Crystals of three elements: a search by minimum direct gap

Which of 11 crystals of three elements has a minimum direct gap of 1.36 eV, within 0.06 eV? The minimum direct gap is calculated for one candidate at a time, with LDA in CP2K 2026.2. Each candidate's mean atomic mass is known in advance. It is given below.

```
candidate         mean atomic mass (u)
Zn4TeSe3 (Pmm2)                     78
ScAlN2 (P-4m2)                      25
AlGa4Sb5 (R3m)                      91
Zn3CdS4 (P3m1)                      55
Al4Sb3As (R3m)                      69
MgZn3Se4 (R3m)                      67
Ge2Bi2Te5 (R3m)                    133
In2CdS4 (spinel)                    67
Al8As3P5 (Pm)                       37
LaYTe3 (P3m1)                      122
MgSnO2 (Aem2)                       44
```

For crystals of three elements, those with a higher mean atomic mass mostly have a smaller minimum direct gap. This guides the choice. The first candidate is MgSnO2. Its minimum direct gap comes out as 1.76 eV. The value is too high. A higher mean atomic mass should help, so we try MgZn3Se4 (67 u). It gives 1.32 eV. The result meets 1.36 eV. This is the crystal we sought, found after two runs.